At which pressure does GeO2 (rutile) have a band gap of 2.50 eV, within 0.03 eV? To find out, we run r2SCAN calculations in GPAW at several settings. Here the available settings are 0, 3, 6, 9 and 12 GPa, and results exist for no others.

The first run, at 0 GPa, gives 2.35 eV.

We started at one end of the available settings, and the value there is too low. Only the settings on the opposite side can help, so the next run uses 6 GPa and yields 2.64 eV.

Drawing a straight line through the last two results, we expect the target near 3.1 GPa. We therefore run at 3 GPa, the closest available setting, and obtain 2.50 eV.

With this result inside the tolerance, the search is finished.